Finding the biaxial strain in the (10-10) plane that gives SiSn7 (P3m1) the wanted mean nearest-neighbour distance

So here's the problem: for SiSn7 (P3m1), what biaxial strain in the (10-10) plane gives a mean nearest-neighbour distance of 2.7521 Å, to within 0.0010 Å? We'll work it out with r2SCAN calculations in the unnamed plane-wave code. The set of possible runs is limited to -0.75, 0, +0.75 and +1.5 %.

At 0 %, the first calculation comes out at 2.7459 Å. The value so far is too low. We know that stretching a crystal usually moves its atoms apart, so the next setting should lie on the side that corrects this. That points to +0.75 %, which gives 2.7517 Å. Since this is within the tolerance of the target value, there is no need for another run.